For 12 crystals that contain cadmium, the task is to find one whose Young's modulus equals 65.78 GPa within 2.00 GPa, by calculating the Young's modulus of single candidates in VASP with LDA.

For each candidate, the formation energy has been obtained in earlier calculations. These values are listed here.

| candidate | formation energy (eV/atom) |
|---|---|
| CdTe (wurtzite) | -0.355 |
| Cd4Te2SeS (Pmm2) | -0.455 |
| CdPbTeSe (R3m) | -0.383 |
| CdAg (P4/mmm) | -0.076 |
| CdTe (zinc blende) | -0.359 |
| Mg2ZnCdO4 (P3m1) | -2.199 |
| MgZn2CdO4 (Pmm2) | -1.890 |
| CdSnTeSe (Pmm2) | -0.320 |
| Cd2Sn2Se3S (R3m) | -0.461 |
| Cd6TeSe3S2 (P3m1) | -0.530 |
| HgCdSe2 (P-4m2) | -0.360 |
| CdO (rock salt) | -1.284 |

In earlier results for crystals that contain cadmium, the formation energy and the Young's modulus mostly move in opposite directions: a higher formation energy goes with a lower Young's modulus. This trend is used in selecting the next candidate.

1. Starting with CdO, a value of 142.43 GPa was obtained.
2. To bring the value down, the search moved to a higher formation energy: CdAg, with -0.076 eV/atom, gave 66.26 GPa.

This crystal reproduces 65.78 GPa within the tolerance and is therefore the one that was looked for.